Control of the density of YSc4GaN6 (P4mm) by the pressure

At which pressure does the density of YSc4GaN6 (P4mm) reach 5.14 g/cm³, within 0.01 g/cm³? PET-MAD-S 1.6 calculations in UPET 0.3.1 answer this. Calculations are available only at the following settings: 0, 3, 6 and 9 GPa.

The run at 0 GPa comes first and gives 4.98 g/cm³. Because pressure raises the density and the value so far is too low, 6 GPa is the setting to try next. It gives 5.14 g/cm³. With this value inside the tolerance, the search is complete after two runs.